### Searching crystals that contain iridium for a chosen maximum zone-centre phonon frequency without LO shift

Here we look for a crystal with a maximum zone-centre phonon frequency without LO shift of 342 cm⁻¹, within 8 cm⁻¹, among 14 crystals that contain iridium. One candidate at a time is calculated with SevenNet-l3i5 using SevenNet. Before we start, let's look at the bulk modulus of each candidate, as found in earlier calculations.

```
candidate    structure  bulk modulus (GPa)
TaCuIr2         P4/mmm              279.40
Al2CuIr           Cmmm              136.96
PdIrRe6          P-6m2              348.02
AlCuIrRu          P4mm              212.41
AgIrW2            Pmm2              277.74
Al8Ni5Cu2Ir       Cmmm              156.52
Ni3IrSi4            Pm              179.16
Ni3IrSi3Ge          Pm              168.75
PtIrSiGe            Pm              162.67
SrTiGaIr         F-43m              119.53
CeAl2Ir2        I4/mmm              124.13
PdIrGe          P4/nmm              141.59
CoPtIr2Si4          Pm              168.61
FeNiIr2         P4/mmm              259.97
```

What do earlier results for crystals that contain iridium tell us? Mostly, a higher bulk modulus goes together with a lower maximum zone-centre phonon frequency without LO shift, and we will let this guide the choice.

First on the list is CeAl2Ir2, which gives a maximum zone-centre phonon frequency without LO shift of 409 cm⁻¹. Because the result is too high, we choose Ni3IrSi4, whose bulk modulus of 179.16 GPa is higher. Its result is 380 cm⁻¹. From the last two results, a linear estimate points to a bulk modulus of roughly 251.27 GPa. We try FeNiIr2, whose bulk modulus of 259.97 GPa is nearest, and obtain 345 cm⁻¹. That value is close enough to the target of 342 cm⁻¹, and this crystal is the one the search was after. It took three runs.